**Screening of crystals of space group C2/m that contain selenium by maximum zone-centre phonon frequency without LO shift**

Among 13 crystals of space group C2/m that contain selenium, a crystal with a maximum zone-centre phonon frequency without LO shift of 295.43 cm⁻¹ is sought, within a tolerance of 5.00 cm⁻¹. Each candidate is calculated in turn, with PET-OMat-S+D3(BJ) in UPET. The volume per atom of each candidate is known from earlier calculations and is listed below.

```
candidate     volume per atom (Å³)
ZrHfSe4                      24.32
InSe                         25.28
BiSbSe3                      27.40
Sc6Te7Se2                    27.68
Hf2Se3S                      23.70
Sb2TeSeS                     27.42
HfSn2Se6                     25.41
InBiSe3                      26.58
AlSe                         25.60
Bi2Sb4Te6Se3                 30.67
GaSe                         24.41
GaInSe2                      25.18
BaSe3                        28.84
```

In earlier work on crystals of space group C2/m that contain selenium, crystals with a larger volume per atom have mostly shown a lower maximum zone-centre phonon frequency without LO shift. The next candidate is chosen with this in mind.

Starting with GaInSe2, the result was 253.01 cm⁻¹.

Too low. Following the rule of thumb, ZrHfSe4 was chosen next for its smaller volume per atom of 24.32 Å³, and it gave 244.90 cm⁻¹.

For ZrHfSe4, the result moved in the wrong direction. This shows that the volume per atom is not all that matters. The search continues with the remaining candidates. As the value is too low, the search moved to a smaller volume per atom, choosing Hf2Se3S (23.70 Å³). The calculation gave 294.05 cm⁻¹.

The result matches the target of 295.43 cm⁻¹, so this is the crystal that was looked for. The search took three runs.